We look for the biaxial strain in the (0001) plane that brings the mean nearest-neighbour distance of GaIn3AsP3 (R3m) to 2.5136 Å. A deviation of 0.0010 Å is allowed. The method is GFN1-xTB, in tblite. Runs are possible only at -2, -1, 0, +1 and +2 %.

The first run is at +1 %. It gives 2.5304 Å. At this point the value is too high. The next setting follows from a known fact: stretching a crystal usually moves its atoms apart. So we take 0 %. This gives 2.5221 Å. The last two runs give a straight line. It reaches the target at about -1.0 %. We run at -1 %, the nearest setting, and get 2.5141 Å. The result is close enough to 2.5136 Å. The search ends after three runs.